This section describes a search among 9 crystals that contain magnesium for one whose minimum direct gap equals 0.92 eV, within 0.10 eV. Each candidate is calculated individually with PBE in CP2K.

The mean atomic mass is already known for each candidate and is listed in the following table.

| candidate | structure | mean atomic mass (u) |
|---|---|---|
| Mg2TeS | P-6m2 | 52.07 |
| MgHg2S3 | I-4m2 | 86.94 |
| Mg4ZrGeO8 | C2/m | 27.79 |
| MgTiO3 | R-3 | 24.03 |
| Mg5Zn3S8 | R3m | 35.88 |
| Mg2SeS | R3m | 39.91 |
| MgGeO2 | Pm | 32.23 |
| K2MgZrO4 | F-43m | 32.22 |
| MgSiO3 | Pnma | 20.08 |

In earlier results for crystals that contain magnesium, those with a higher mean atomic mass have mostly shown a smaller minimum direct gap. The search makes use of this relation when selecting candidates. The first calculation is carried out for MgSiO3 and yields a minimum direct gap of 5.37 eV. This is too high, so a crystal with a higher mean atomic mass is chosen next: MgHg2S3, with a mean atomic mass of 86.94 u. It gives 0.44 eV. The value lies below the target. The search therefore moves to Mg2TeS, whose mean atomic mass of 52.07 u is lower, and obtains 0.69 eV. Being below the target, this result points to a crystal with a lower mean atomic mass. Mg5Zn3S8, whose mean atomic mass is 35.88 u, gives 0.94 eV. The value agrees with the target of 0.92 eV within the tolerance, so this crystal is the one being looked for.